Search among crystals that contain rhodium for a target longitudinal speed of sound

Among 11 crystals that contain rhodium, one with a longitudinal speed of sound of 6.11 km/s within 0.07 km/s is sought. PET-OMAD-S calculations in UPET treat one candidate at a time. Earlier calculations provide the volume per atom for all candidates, as shown here.

| candidate | structure | volume per atom (Å³) |
|---|---|---|
| Li2AlRh | F-43m | 13.1 |
| Nb3Rh | Pm-3n | 16.7 |
| RhSb3 | Im-3 | 24.8 |
| NbRh | P4/mmm | 15.3 |
| Al3Rh2Ru | P-3m1 | 13.1 |
| TaAl7Rh3W | P312 | 14.8 |
| Al2NiRh | P4/mmm | 12.5 |
| ScRh6Te2C2 | Pm | 15.1 |
| YRh3C | Pm-3m | 14.0 |
| AgPtRh3 | R3m | 14.4 |
| RhIr | P4/mmm | 13.8 |

In earlier results for crystals that contain rhodium, those whose volume per atom is larger mostly have a lower longitudinal speed of sound. The selection follows this rule, restricted to crystals that contain rhodium.

The first candidate is TaAl7Rh3W, with a longitudinal speed of sound of 5.55 km/s. Below target, so a smaller volume per atom is needed. Li2AlRh, at 13.1 Å³, gives 5.46 km/s. With Li2AlRh, the result moved the wrong way despite its volume per atom. Other factors play a part, and the search goes on. The next candidate, Al2NiRh, has a smaller volume per atom of 12.5 Å³ and gives 6.12 km/s. The value lies within the tolerance, so this crystal is the answer to the search.